Finding the biaxial strain in the (001) plane that gives Ge2SeS (Pm) a prescribed density

For Ge2SeS (Pm), the density depends on the biaxial strain in the (001) plane. The aim is to find the setting that gives 4.43 g/cm³ within a tolerance of 0.01 g/cm³, and rVV10 calculations in the unnamed plane-wave code are used for this. Only a limited set of settings is available for the calculations, namely 0, +1, +2 and +3 %.

The search is begun at 0 %, where 4.49 g/cm³ is found. It is known that stretching a crystal usually lowers its density. With the current value too high, the setting is therefore moved to +1 %, and 4.43 g/cm³ is obtained. At +1 %, a value of 4.43 g/cm³ is found, which meets the target. The search is therefore complete.